# Target minimum direct gap of ZrTiO4 (I-4m2): search over biaxial strain in the (001) plane

For ZrTiO4 (I-4m2), the biaxial strain in the (001) plane is to be found at which the minimum direct gap equals 2.408 eV to within 0.008 eV. The question is answered by calculations with WC, using FLEUR MaX-R8.1. All calculations were performed on structures previously relaxed with PBE. No settings other than -1, 0, +1 and +2 % were considered in the calculations.

The value obtained in the first run, at 0 %, is 2.459 eV. The value is too high. Since one run does not show which way to go, a second run is made at +2 %. It gives 2.364 eV.

A linear estimate through the last two results gives about +1.1 %. The closest available setting, +1 %, is used next and yields 2.405 eV. The target 2.408 eV is thereby reached within the tolerance, and no further runs were made.

For reference, all runs are collected below in the order in which they were performed.

```
strain (%)  minimum direct gap (eV)
0                             2.459
2                             2.364
1                             2.405
```